**Screening crystals that contain copper for a specified volume per atom**

Among 15 crystals that contain copper, a volume per atom of 26.63 Å³ (tolerance 0.70 Å³) is sought. Each candidate is calculated in turn with PBEsol using VASP. The mean atomic mass of each candidate is already known and is listed below.

<table>
<tr><th>candidate</th><th>structure</th><th>mean atomic mass (u)</th></tr>
<tr><td>CuO</td><td>CsCl type</td><td>39.8</td></tr>
<tr><td>MgCu2</td><td>cubic Laves</td><td>50.5</td></tr>
<tr><td>CuI</td><td>P6_3/mmc</td><td>95.2</td></tr>
<tr><td>SrCuSi</td><td>P6_3/mmc</td><td>59.8</td></tr>
<tr><td>NbCu</td><td>rock salt</td><td>78.2</td></tr>
<tr><td>CuAu3</td><td>ReO3 type</td><td>163.6</td></tr>
<tr><td>LaCuSb2</td><td>P4/nmm</td><td>111.5</td></tr>
<tr><td>Al2Cu</td><td>I4/mmm</td><td>39.2</td></tr>
<tr><td>AlCu3</td><td>P6_3/mmc</td><td>54.4</td></tr>
<tr><td>CuI</td><td>NiAs type</td><td>95.2</td></tr>
<tr><td>Mn3Cu</td><td>Cu3Au type</td><td>57.1</td></tr>
<tr><td>Cu2SiO3</td><td>R-3m</td><td>33.9</td></tr>
<tr><td>CuPt</td><td>P4/nmm</td><td>129.3</td></tr>
<tr><td>YCuCl4</td><td>P4/mmm</td><td>49.0</td></tr>
<tr><td>CuI</td><td>CsCl type</td><td>95.2</td></tr>
</table>

The choice follows a trend seen in earlier results for crystals that contain copper: where the mean atomic mass is higher, the volume per atom is mostly larger. For NbCu, the first candidate, the volume per atom comes out as 16.18 Å³. This is too low, so the next candidate has a higher mean atomic mass: CuPt, with 129.3 u. It gives 13.24 Å³. Against expectation, CuPt moved the result away from the target. The mean atomic mass is a rough guide only. Since the value is below the target, a candidate with a higher mean atomic mass follows: CuAu3, at 163.6 u. Result: 26.40 Å³. This is the crystal that was looked for, after three runs.